This section describes a search for the biaxial strain in its plane that brings the electron affinity of In2TeSe (single layer) to 4.21 eV, with a tolerance of 0.01 eV. All runs use LDA in GPAW. These calculations were performed on structures that had already been relaxed at the r2SCAN level. Only the settings -1, 0, +1 and +2 % are available for runs.

Starting at 0 %, the first result is 4.12 eV. As the value falls short of the target and the direction of change is not yet known, a further run at -1 % is carried out. It yields 4.06 eV. Moving in the opposite direction, a run at +2 % is made, giving 4.21 eV. The target is thereby met within the tolerance, so no further runs are made.